We want the strain along [001] under uniaxial stress at which LaScTa2O8 (Cm) has a uniaxial stress of 0.89 GPa, within 0.20 GPa. To find it, runs are made with PBEsol in VASP. Runs are possible at -1.5, -0.75, +0.75 and +1.5 % and at no other settings.

A first calculation at −1.5 % yields −2.11 GPa. The current value is too low. It is known that more stretching needs more tensile stress, so the appropriate next step is −0.75 %, for which the value is −1.03 GPa. The last two points, joined by a straight line, reach the target at about +0.58 %. The closest available setting, +0.75 %, gives 0.95 GPa. Since this is close enough to 0.89 GPa, the search ends at this point.